# Which share of S replaced by Se gives the wanted band gap for HfS2 (single layer)

This search looks for the share of S replaced by Se that gives HfS2 (single layer) a band gap of 1.206 eV. The tolerance is 0.008 eV. Each run uses HSE06 in VASP. The crystal structures were relaxed beforehand with LDA. The search is limited to 0, 12.5, 62.5, 75 and 100 %. Runs cannot be made at any other setting.

The search starts at 12.5 %. The result is 1.759 eV. Too high so far. To find the direction, the next run is at 75 %. The result is 1.206 eV. The result meets the target of 1.206 eV within the tolerance. The search stops after two runs.